This section asks which biaxial strain in the (100) plane gives W2Mo2Se7S (Cm) a strain normal to the plane of 0.186 %, within 0.040 %, and answers it with GFN1-xTB calculations in tblite. Calculations can be done at -1.5, -0.75, +0.75 and +1.5 % and at no other setting.

The first value, obtained at -1.5 %, is 0.399 %. It is known that a crystal that is stretched in a plane usually gets thinner across it. With the current value too high, the search continues at -0.75 %, which yields 0.200 %. This meets the target. The setting -0.75 % gives 0.200 %, reached in two runs.